The task is to find the pressure at which the lattice parameter a of C4S3N5 (P-1) reaches 4.093 Å, within 0.010 Å. This is answered by calculations with r2SCAN+D3(BJ)-ATM in the unnamed code. Only the settings 0, 1, 2 and 4 GPa are available for the runs.

A first run is made at 0 GPa. It gives 4.174 Å.

The result so far is too high, and since pressure usually shortens the lattice parameters, the setting 1 GPa is the appropriate next step. It gives 4.089 Å.

This is within the tolerance, and the search ends here.

By interpolation between the runs, a value of exactly 4.093 Å corresponds to about 0.95 GPa.